## Search over pressure for a wanted volume per atom of Ni3B (Pnma)

The pressure at which the volume per atom of Ni3B (Pnma) reaches 8.78 Å³, within 0.02 Å³, was determined by calculations with r2SCAN in VASP. No runs can be made at settings other than 0, 3, 6 and 12 GPa.

The first run, at 0 GPa, gave 9.16 Å³. It is known that pressure lowers the volume per atom. With the current value too high, the search was therefore moved to 6 GPa, where 8.95 Å³ was found. The last two runs, joined by a straight line, reach the target at about 10.9 GPa. The run at 12 GPa, the nearest available setting, gave 8.77 Å³. At 12 GPa, the value of 8.77 Å³ meets the target. The search took three runs.